This section determines the biaxial strain in the (0001) plane for which Si5Ge4C (R3m) has a density of 3.735 g/cm³, with a tolerance of 0.007 g/cm³. The calculations were done with SevenNet at the SevenNet-0 level. Calculations are available only at the following settings: 0, +1, +2 and +3 %.

The search starts at 0 %, with a result of 3.783 g/cm³. So far the value is too high. It is known that stretching a crystal usually lowers its density. The next setting is therefore +2 %, which gives 3.686 g/cm³. The linear estimate is +1.0 %. The next run is therefore at +1 %, and it gives 3.734 g/cm³. The deviation from the target is within the tolerance, which ends the search.

For reference, the runs are tabulated below in the order in which they were carried out.

| strain (%) | density (g/cm³) |
|---|---|
| 0 | 3.783 |
| 2 | 3.686 |
| 1 | 3.734 |